Sought is the pressure at which Mn2AlB2 (Cmmm) has a lattice parameter a of 2.879 Å (within 0.001 Å). Calculations with MACE-MPA-0 in MACE 0.3.16 are used for this. No settings other than 0, 2.5, 5 and 7.5 GPa are accessible for the runs.

First, 0 GPa is tried. This gives 2.897 Å. Because pressure usually shortens the lattice parameters, a value that is too high indicates on which side the next setting should lie. The setting 2.5 GPa was taken and yielded 2.888 Å. A straight line through the last two runs reaches the target at about 5.0 GPa. The nearest available setting, 5 GPa, gives 2.879 Å. The result lies close enough to the target, and no further runs are needed. In total, three runs were made.